For GaAs (zinc blende), we vary the pressure until the entropy at 298 K matches 31.8 J/(K·mol of atoms) to within 0.1 J/(K·mol of atoms), calculated with PBEsol in VASP. The accessible settings are restricted to 0, 2, 4 and 8 GPa.

Starting from 0 GPa, the calculation gives 33.1 J/(K·mol of atoms). The first run used a setting at one end of the available range and gave a value above the target, so only settings on one side remain. The next run, at 2 GPa, gives 32.7 J/(K·mol of atoms). A linear estimate from the last two points places the target near 6.5 GPa. We run the closest setting, 8 GPa, and obtain 31.8 J/(K·mol of atoms). The search is complete after three runs, since this value matches the target within the tolerance.